Which biaxial strain in the (001) plane gives TiB (Pnma) a density of 4.836 g/cm³, within 0.006 g/cm³? Runs with LDA in GPAW settle it. Runs can be done only at -0.5, 0, +0.5 and +1 %.

The run at +1 % comes first and returns 4.722 g/cm³.

The current result is too low. Because stretching a crystal usually lowers its density, the step goes to 0 %. It gives 4.797 g/cm³.

From a straight line through the last two points, the target lies at about -0.52 %. At -0.5 %, the nearest available setting, the run gives 4.835 g/cm³.

The result is close enough to 4.836 g/cm³, and the search ends here.